## A search among films that contain germanium for a given minimum direct gap

The task is to find, among 14 films that contain germanium, a crystal with a minimum direct gap of 0.681 eV, within 0.030 eV. Candidates are calculated one at a time with LDA in CP2K. Earlier calculations give the following values of mean nearest-neighbour distance for the candidates.

<table>
<tr><th>candidate</th><th>crystal structure</th><th>film</th><th>mean nearest-neighbour distance (Å)</th></tr>
<tr><td>Ge3TeSeS(010)</td><td>Cm</td><td>9.9 Å</td><td>2.490</td></tr>
<tr><td>Ge2TeS(010)</td><td>Cm</td><td>8.0 Å</td><td>2.505</td></tr>
<tr><td>Ge3Sn2Te5(11-20)</td><td>–</td><td>10 Å, Sn at the surface</td><td>2.799</td></tr>
<tr><td>Ge3N4(0001)</td><td>P6_3/m</td><td>6.2 Å</td><td>1.751</td></tr>
<tr><td>SiGeO4(001)</td><td>P2_1/c</td><td>9.3 Å</td><td>1.720</td></tr>
<tr><td>Si2Ge2SnC(100)</td><td>Imm2</td><td>3.8 Å</td><td>2.013</td></tr>
<tr><td>Sc2GeTe3Se(010)</td><td>Imm2</td><td>8.7 Å</td><td>2.668</td></tr>
<tr><td>Zn2Ge2As3P(110)</td><td>–</td><td>8 Å, P at the surface</td><td>2.340</td></tr>
<tr><td>Sc2GeS4(100)</td><td>I-4m2</td><td>7.8 Å</td><td>2.437</td></tr>
<tr><td>GeSn2C(11-20)</td><td>R3m</td><td>3.9 Å</td><td>2.169</td></tr>
<tr><td>Ge3S2O4(101)</td><td>–</td><td>7 Å, S at the surface</td><td>1.925</td></tr>
<tr><td>Ge2PbSe3(001)</td><td>–</td><td>9 Å, Ge at the surface</td><td>2.763</td></tr>
<tr><td>CdGeTe2(11-20)</td><td>–</td><td>8 Å, Cd at the surface</td><td>2.753</td></tr>
<tr><td>GeTe(11-20)</td><td>–</td><td>10 Å, Ge at the surface</td><td>2.703</td></tr>
</table>

In earlier results for films that contain germanium, the minimum direct gap is mostly smaller when the mean nearest-neighbour distance is larger. This relation is used to select the next candidate.

The search starts with Ge3TeSeS(010), which gives 0.801 eV. Since the value exceeds the target, a crystal with a larger mean nearest-neighbour distance is chosen next. This is Ge2TeS(010), at 2.505 Å, which gives 0.777 eV. With the result too high, the search turns to a larger mean nearest-neighbour distance. GeTe(11-20), with 2.703 Å, gives 0.661 eV. This matches the target within the tolerance, so this crystal is the one sought.